# Screening crystals of the NiAs type for a given lattice parameter a

The aim is to find which of 8 crystals of the NiAs type has a lattice parameter a of 3.7954 Å, within 0.0300 Å. The lattice parameter a is calculated for one candidate at a time with r2SCAN+rVV10 in the unnamed code.

Each candidate is listed below with its known mean atomic mass.

| candidate | mean atomic mass (u) |
|---|---|
| TaC | 96 |
| TiSe | 63 |
| LaI | 133 |
| CoS | 45 |
| MoN | 55 |
| TiGe | 60 |
| InS | 73 |
| ZrC | 52 |

Earlier results for crystals of the NiAs type show that those with a higher mean atomic mass mostly have a larger lattice parameter a. This was used to guide the choice.

Starting with TiGe, the calculated lattice parameter a is 3.5901 Å.

Since the value is too low, the next candidate should have a higher mean atomic mass. InS (73 u) is chosen and gives 3.8123 Å.

This is the crystal being searched for, and the search ends after two runs.